Which of these 16 crystals that contain indium reaches a minimum direct gap of 1.776 eV, within 0.100 eV? We find out by running HSE06 in VASP 6.6.1 on one candidate after another. The geometries come from an earlier relaxation with LDA. Each candidate's mean atomic mass is known in advance, and the table lists it.

```
candidate   structure  mean atomic mass (u)
ScAlInN3         P3m1                 38.13
AlIn3N4            Cm                 53.43
Al2GaInN4        P3m1                 36.82
Al2Ga2InP5       Imm2                 46.31
GaInN2          P-4m2                 53.14
In2CS            P3m1                 68.43
Ga5InSbAs5       P3m1                 79.98
GaInSbAs          R3m                 95.31
GaInAsP           R3m                 72.61
InAlN2          I-42d                 42.45
In3As2P         I-4m2                 87.55
Sc3InN4         Pm-3m                 38.21
ScIn3N4            Cm                 55.68
InGaZnO4          R3m                 44.85
Sc2InN3        I4/mmm                 41.13
ScInCu2O4        C2/m                 43.86
```

Earlier results give a guide for crystals that contain indium: when the mean atomic mass is higher, the minimum direct gap is mostly smaller. We begin with InGaZnO4, which gives 3.099 eV. The value is too high. Going to a higher mean atomic mass, the next candidate is GaInAsP at 72.61 u, giving 0.867 eV. A straight line through the last two results puts the target at a mean atomic mass of about 61.30 u. Of those left, ScIn3N4 comes nearest (55.68 u), and it gives 1.866 eV. So this is the crystal we wanted, and the search ends here.